The goal is a crystal with a density of 10.9 g/cm³, within 0.3 g/cm³, from a pool of 16 crystals with the half-Heusler structure. Calculations with PBEsol, run in Quantum ESPRESSO, check the candidates one by one. For each candidate, the table below gives its mean atomic mass, which is known beforehand.

```
candidate	mean atomic mass (u)
TiPtSn	120.55
ZnAlCo	50.43
CoSiC	33.01
HfFeSe	104.44
CoMoSi	60.99
ScRhSe	75.61
KLiS	26.03
ZnCuN	47.64
MgAgSb	84.64
NbCoSi	59.97
MgAuN	78.43
NaAgO	48.95
ZrIrSb	135.07
HfPtSn	164.09
PbHF	75.74
TaGaPt	148.58
```

Among crystals with the half-Heusler structure, a higher mean atomic mass has mostly gone with a higher density in earlier results, and the search uses this to pick candidates.

The search starts with CoSiC, whose density turns out to be 5.4 g/cm³. The value falls short, which calls for a higher mean atomic mass. Next comes HfFeSe, with 104.44 u, and it yields 11.0 g/cm³. That is close enough to the target to end the search, after two runs, with this crystal.